## Finding the strain along [001] under uniaxial stress that gives Ni3IrSi4 (Cc) a chosen volume per atom

Our target is a volume per atom of 12.44 Å³ for Ni3IrSi4 (Cc), within 0.01 Å³. We vary the strain along [001] under uniaxial stress and calculate each setting with PBEsol in VASP. Here the calculation accepts only a few settings, namely -0.8, 0, +0.8 and +1.6 %.

A first calculation at 0 % gives 12.48 Å³. The value so far is too high. Since stretching a crystal usually gives it more volume, we move to −0.8 %, which gives 12.44 Å³. This result meets the target within the tolerance, and the search ends.